Searching crystals of space group R32 that contain oxygen for a target Young's modulus

Which of 16 crystals of space group R32 that contain oxygen has a Young's modulus of 129 GPa, within 7 GPa? The Young's modulus is calculated with PBE in the unnamed plane-wave code for one candidate at a time. Earlier calculations give the formation energy of each candidate, listed in the following table.

| candidate | formation energy (eV/atom) |
|---|---|
| AlGaO3 | -2.376 |
| YAlO3 | -3.076 |
| ScInO3 | -2.495 |
| ScAlO3 | -3.173 |
| GeSnO3 | -1.138 |
| Sc4Se3O3 | -2.304 |
| YInO3 | -2.500 |
| NaLiTa2O6 | -2.650 |
| YGaO3 | -2.549 |
| PbGeO3 | -1.150 |
| Sc4S3O3 | -2.512 |
| YTlO3 | -2.042 |
| AlInO3 | -2.165 |
| GaInO3 | -1.621 |
| ScGaO3 | -2.612 |
| TaInO3 | -2.055 |

Among crystals of space group R32 that contain oxygen, a higher formation energy mostly goes with a smaller value of Young's modulus, according to earlier results. The search makes use of this. The search starts with Sc4Se3O3, whose Young's modulus comes out as 105 GPa. Too low a value calls for a lower formation energy, so Sc4S3O3 (-2.512 eV/atom) follows. It gives 124 GPa. The result for Sc4S3O3, 124 GPa, lies within the tolerance, which ends the search after two runs.